## Band gap of SiSn3O8 (Cmmm) as a function of pressure

Calculations with PBE in VASP are used to find the pressure that gives SiSn3O8 (Cmmm) a band gap of 2.012 eV, with a tolerance of 0.050 eV. Runs are available at 0, 5, 10, 15 and 20 GPa and at no intermediate or further settings.

The run at 0 GPa is the first and gives 1.066 eV.
With the first run at the edge of the range giving too low a value, the search could only move in one direction. 10 GPa was therefore used next and gave 1.550 eV.
A linear estimate based on the last two runs gives 19.5 GPa. This is rounded to the nearest available setting, 20 GPa, which gives 1.980 eV.
This meets the target within the tolerance. The search stops here, with three runs made in total.